One candidate at a time, the elastic constant C33 of 10 crystals of space group R3m is calculated with PET-OMat-S in UPET 0.3.1 until one comes to 109 GPa, within 8 GPa. From earlier calculations, the mean nearest-neighbour distance values are as follows.

| candidate | mean nearest-neighbour distance (Å) |
|---|---|
| LiAlS2 | 2.24 |
| Ga2In5As3P4 | 2.55 |
| Ti4CrFe2Ni | 2.54 |
| AlCu5AgSn | 2.51 |
| Al2In3Sb4As | 2.73 |
| YGaN2 | 2.06 |
| YSc3AlN5 | 2.24 |
| MgGeN2 | 1.89 |
| In4As2PN | 2.47 |
| Si4GeSn5 | 2.58 |

The choice follows a trend seen in earlier results for crystals of space group R3m: where the mean nearest-neighbour distance is larger, the elastic constant C33 is mostly lower.

First calculated: Al2In3Sb4As, at 84 GPa. This is too low, so the next candidate has a smaller mean nearest-neighbour distance: Si4GeSn5, with 2.58 Å. It gives 98 GPa. From the last two points, a linear estimate points to a mean nearest-neighbour distance of roughly 2.46 Å. In4As2PN, with 2.47 Å, is the nearest candidate left. Its result is 118 GPa. A linear estimate from the last two results gives a mean nearest-neighbour distance of about 2.52 Å. The closest remaining candidate is AlCu5AgSn (2.51 Å), which yields 104 GPa. This crystal meets the criterion, so no further candidates are checked.